## Locating the biaxial strain in the (010) plane that yields a desired in-plane stress for GaIn3Te2Se2 (F222)

Using VASP with PBE, we search for the biaxial strain in the (010) plane that brings the in-plane stress of GaIn3Te2Se2 (F222) to 0.633 GPa within 0.080 GPa. Calculations are available only at -1.5, -0.75, +0.75 and +1.5 %.

At +0.75 %, the initial calculation yields 0.358 GPa.

The value obtained so far is too low. It is known that more stretching needs more tensile stress, so the search moves to +1.5 % and obtains 0.687 GPa. This value falls inside the tolerance, which concludes the search.